We seek, among 11 point defects in crystals that contain platinum, a crystal whose substitution energy is 3.255 eV to within 0.100 eV. Each candidate is calculated in turn using PBE in the unnamed plane-wave code. From earlier calculations, the candidates have the following change in volume per atom:

```
candidate	crystal structure	defect	change in volume (%)
Al3Cu2PtIr2	Cmm2	Mn-doped, cell of 32 atoms	-0.08
HfPtSe2S2	Imm2	Bi-doped, cell of 24 atoms	3.87
PtSi	Pnma	As-doped, cell of 32 atoms	1.12
Pt	fcc	Pd-doped, cell of 27 atoms	-0.13
CoPtSi2	Pmc2_1	Fe-doped, cell of 32 atoms	-0.03
Ba4Ti2PtO10	Cmce	Nb-doped, cell of 34 atoms	2.01
TiPt	Pmma	Ag-doped, cell of 32 atoms	0.51
Zr4Pd3PtSi4	Pm	V-doped, cell of 24 atoms	-1.71
Pt2Si3	P6_3/mmc	Fe-doped, cell of 30 atoms	-1.96
TiAl6Pt2	I4/mmm	Pb-doped, cell of 36 atoms	1.97
PtIrMo6	Pm-3	Ag-doped, cell of 32 atoms	0.25
```

In earlier results for point defects in crystals that contain platinum, crystals with a larger change in volume per atom mostly have a higher substitution energy. This rule, which applies to point defects in crystals that contain platinum, directs the search.

The first candidate is Fe-doped Pt2Si3. Its substitution energy comes out as 0.325 eV. The result falls short of the target. We therefore choose Nb-doped Ba4Ti2PtO10, whose change in volume per atom is larger (2.01 %), and obtain 1.536 eV. The result is below target, so a larger change in volume per atom is called for. Bi-doped HfPtSe2S2 has 3.87 % and comes out at 3.771 eV. After three runs, the interval for change in volume per atom has narrowed to 2.01 % to 3.87 %. This follows from the results and from the rule used to choose each candidate. Since no untried candidate lies in the interval, no further run is made. The closest value found was 3.771 eV, obtained for Bi-doped HfPtSe2S2.